We search among 12 crystals of three elements for one with a minimum direct gap of 1.5 eV within 0.1 eV, computing one candidate at a time with r2SCAN in VASP 6.6.1. The following table gives the formation energy of the candidates, as obtained in earlier calculations.

| candidate | structure | formation energy (eV/atom) |
|---|---|---|
| Sr2AuAs | Heusler | −1.1161 |
| GaHO2 | R-3m | −0.7774 |
| KTaO3 | cubic perovskite | −2.9537 |
| Mg3SeS2 | R3 | −1.5934 |
| ZnCd3Te4 | P-43m | −0.5571 |
| BaTiS3 | P3m1 | −1.5665 |
| CaBiO3 | P2_1/c | −2.0289 |
| SnPb3S4 | C2/m | −0.6030 |
| Cd4SeS3 | P3m1 | −0.7813 |
| RbCdP | P4/nmm | −0.4503 |
| Cd5Te4S | R3m | −0.5787 |
| TiSiO4 | P2_1/c | −3.0680 |

Among crystals of three elements, a higher formation energy has mostly gone together with a smaller minimum direct gap in earlier results, and the search makes use of this. We start with TiSiO4. The calculation gives 1.9 eV. This is too high, so we take a crystal with a higher formation energy next: KTaO3, whose formation energy is −2.9537 eV/atom. It gives 3.2 eV. For KTaO3 the value moves the wrong way. The formation energy guides the search only in part, and we continue. Since the result is too high, we go to a higher formation energy: BaTiS3, at −1.5665 eV/atom, gives 1.0 eV. A straight line through the last two results puts the target at a formation energy of about −1.8818 eV/atom. Among the remaining candidates CaBiO3 comes nearest (−2.0289 eV/atom), and it gives 1.6 eV. This crystal matches the target of 1.5 eV, and the search stops after four runs.